At which strain along [010] under uniaxial stress does the uniaxial stress of GaGeSnSb3Te8 (Pm) come to 1.0 GPa? The answer is found by calculations with LDA in CP2K. A deviation of up to 0.1 GPa is accepted. Calculations are restricted to the settings -2.4, -1.2, +1.2 and +2.4 %.

At −1.2 %, the first run gives −0.7 GPa.

The value so far is too low. Since more stretching needs more tensile stress, the next setting is taken from the side this points to. That setting is +1.2 %. It gives 0.6 GPa.

A linear estimate from the last two runs puts the target near +1.9 %. The closest setting that can be used is +2.4 %. It gives 1.0 GPa.

This value lies within the tolerance. The search is complete after three runs.

The runs described above are listed below in chronological order.

```
strain (%),uniaxial stress (GPa)
-1.2,-0.7
1.2,0.6
2.4,1.0
```